**Crystals that contain sulfur: selection by band gap**

Which of 9 crystals that contain sulfur has a band gap of 3.167 eV, within 0.090 eV? The band gap is calculated with PBEsol0 in VASP 6.6.1, one candidate at a time. The structures used were those relaxed previously with HSE06, a separate method. The table below gives the known mean atomic mass of every candidate.

```
candidate   structure  mean atomic mass (u)
Pb2TeS           R-3m                   144
ZnS            P6_3mc                    49
ZnHg2PbS4         R3m                   100
Pb8Te3SeS4         Pm                   140
GaCd2CuS4       I-42m                    61
Pb2SeS           R-3m                   131
Pb8TeSe3S4         Pm                   134
GeS2         P4_12_12                    46
Pb4TeSeS2        P2/m                   137
```

For crystals that contain sulfur, previous results indicate that the band gap is mostly smaller where the mean atomic mass is higher. Candidates are chosen accordingly.

The first candidate is Pb4TeSeS2, whose band gap comes out as 1.169 eV. The value lies below the target. The next candidate has a lower mean atomic mass: ZnS, at 49 u, which gives 3.857 eV. By a linear estimate from the last two results, the target corresponds to a mean atomic mass of about 72 u. The nearest remaining candidate is GaCd2CuS4, at 61 u. It gives 2.477 eV. Status: no match. Wanted mean atomic mass: between 49 u and 61 u, as inferred from the results so far and the search rule. Untried candidates in that range: none. Closest result: GaCd2CuS4, 2.477 eV.